Question: for which biaxial strain in the (001) plane is the minimum direct gap of Al3In2As4P (Imm2) equal to 0.926 eV, within 0.004 eV? I settle it with calculations at the PBEsol level in Quantum ESPRESSO 7.5. Only the following settings can be computed: 0, +1, +2 and +3 %.

The first run, at 0 %, gives 0.980 eV.

Starting from the extreme setting gave a value that is too high, so I move inward to +2 %. The result is 0.928 eV. This satisfies the tolerance, so no further run is needed.